We search 11 crystals of space group Cm that contain tellurium for one with a bulk modulus of 42.57 GPa, within 1.00 GPa. Each candidate is calculated separately with Stillinger-Weber in LAMMPS. We already have the volume per atom of every candidate from earlier calculations. The table shows them.

```
candidate    volume per atom (Å³)
Zn6TeSe3S2                 22.796
Zn3Cd3Te5S                 29.387
Cd5HgTe3Se3                30.784
ZnCd6Te6Se                 32.184
Cd3HgTe3Se                 32.312
Cd3Hg3Te5Se                32.868
Zn5Te4Se                   27.186
Zn4TeS3                    22.199
Cd3Hg2Te4S                 31.829
Zn2Cd2TeSe3                26.534
HgCdTe2                    33.840
```

In crystals of space group Cm that contain tellurium, a lower bulk modulus mostly goes with a larger volume per atom, according to earlier results. This guides the search.

First candidate: Cd3HgTe3Se, with 44.90 GPa. Since the result is too high, the next candidate has a larger volume per atom: Cd3Hg3Te5Se, at 32.868 Å³, giving 43.78 GPa. This is too high, so we pick a crystal with a larger volume per atom: HgCdTe2, at 33.840 Å³. It gives 42.46 GPa. HgCdTe2 meets the target with 42.46 GPa. The search took three runs.